At which share of Sr replaced by Ca does the band gap of SrO (rock salt) come to 3.801 eV, to within 0.010 eV? Calculations with r2SCAN in the unnamed plane-wave code are used to answer this. Calculations are available only at the following settings: 0, 25, 50, 75 and 100 %.

The first run, at 75 %, gives 3.901 eV. Being too high, this value calls for a second run, since the direction cannot be inferred from one point. At 100 % the result is 4.199 eV. Since the value moved away from the target, the next setting, 50 %, is chosen on the other side. The result is 3.859 eV. The change went the right way but fell short of the target. The setting is therefore moved further, to 0 %, where the result is 3.799 eV. This value meets the target of 3.801 eV within the tolerance, which concludes the search. By interpolation between the results, the setting for exactly 3.801 eV is estimated at about 1.7 %.

For reference, all runs are summarised below in chronological order.

<table>
<tr><th>share replaced (%)</th><th>band gap (eV)</th></tr>
<tr><td>75</td><td>3.901</td></tr>
<tr><td>100</td><td>4.199</td></tr>
<tr><td>50</td><td>3.859</td></tr>
<tr><td>0</td><td>3.799</td></tr>
</table>